### Adjusting the strain along [110] under uniaxial stress to reach a target minimum optical phonon frequency in FeNi3 (Cu3Au type)

The question was at which strain along [110] under uniaxial stress the minimum optical phonon frequency of FeNi3 (Cu3Au type) comes to 205.8 cm⁻¹, within 0.7 cm⁻¹. I answered it by calculations with EAM in LAMMPS. Only the settings -3, -2, -1 and 0 % can be run, and no values in between.

A first run at 0 % gave a value of 209.2 cm⁻¹. With the extreme setting of the first run giving too high a result, every remaining candidate lay on a single side of it. Of these, −2 % was tried next, and the calculation returned 204.0 cm⁻¹.

A linear estimate based on the last two runs gives about −1.3 %, so I took the nearest available setting, −1 %. It gave 207.5 cm⁻¹. The search ends without a suitable setting. Between the neighbouring settings −2 % and −1 %, the results enclose 205.8 cm⁻¹, yet both fall outside the tolerance. The nearest is −1 %, at 207.5 cm⁻¹, and linear interpolation places the target at roughly −1.5 %.